The task in this entry is to find, among 12 crystals that contain sodium, one whose Debye temperature is 360 K within 10 K. Each candidate is calculated separately with PBEsol in VASP. From earlier calculations, the candidates have the volumes per atom shown here.

| candidate | structure | volume per atom (Å³) |
|---|---|---|
| KNaSe | half-Heusler | 31.729 |
| NaZnF3 | cubic perovskite | 12.771 |
| NaNbO3 | cubic perovskite | 12.254 |
| NaBr | rock salt | 25.873 |
| NaCu3O2 | R-3m | 14.303 |
| NaInTe2 | R-3m | 29.663 |
| K3NaSe2O6 | P-3 | 17.127 |
| NaLaTa2O6 | Fm-3m | 12.722 |
| Na4WMoO8 | F-43m | 13.484 |
| Rb2NaAuO | P4/mmm | 27.961 |
| NaLiCl2 | P4/mmm | 19.401 |
| Na2In2Se3S | Cm | 23.017 |

Among crystals that contain sodium, a larger volume per atom has mostly gone with a lower Debye temperature in earlier results. I let this guide which candidate to try. I start with K3NaSe2O6 and obtain 271 K. The result stays under the target, so the next candidate should have a smaller volume per atom. For NaZnF3, with 12.771 Å³, I get 412 K. From the last two results, a straight line points to a volume per atom of about 14.377 Å³. I take NaCu3O2, whose volume per atom of 14.303 Å³ is the closest remaining, and get 165 K. That is too low, so I turn to a crystal with a smaller volume per atom: Na4WMoO8, whose volume per atom is 13.484 Å³. It gives 369 K. So this is the crystal the search was meant to find.